The target is a band gap of 4.702 eV for Na4SeSO8 (F222), within 0.005 eV. We calculate with r2SCAN in the unnamed plane-wave code to locate the strain along [100] under uniaxial stress that gives it. Runs are available at -3.6, -2.4, -1.2 and 0 % and at no other setting.

Our first run uses 0 % and returns 4.638 eV. Because the first run sits at an extreme setting and falls short of the target, every remaining candidate lies on one side of it. The next run uses -1.2 % and yields 4.670 eV. A straight line through the last two runs reaches the target at about -2.4 %. The nearest available setting, -2.4 %, gives 4.701 eV. This falls inside the tolerance, and no further run is needed.